The biaxial strain in the (001) plane at which the volume per atom of Ti2SiGe (Pmmm) reaches 14.73 Å³, within 0.01 Å³, is sought by calculations with PET-OMAD-S in UPET. No settings other than -1.5, -1, -0.5 and 0 % were considered in the runs.

The search is started at 0 %, which gives 14.82 Å³. So far the value is too high. -0.5 % is tried next, since stretching a crystal usually gives it more volume. It gives 14.77 Å³. A straight line through the last two runs reaches the target at about -0.90 %. The nearest available setting, -1 %, gives 14.72 Å³. The target of 14.73 Å³ is met within the tolerance, and the search is stopped.